A series of r2SCAN calculations with GPAW was used to identify the thickness of a film with (001) faces at which the electron affinity of Li4PH (I4_1/a) comes to 1.778 eV, within 0.010 eV. Calculations are available only at the following settings: 6, 9, 12.1 and 15.1 Å.

The search started at 12.1 Å with a result of 1.732 eV. The value falls short of the target. To establish the direction of change, a second calculation was performed at 15.1 Å, yielding 1.778 eV. The result is within the tolerance, so no further runs were required.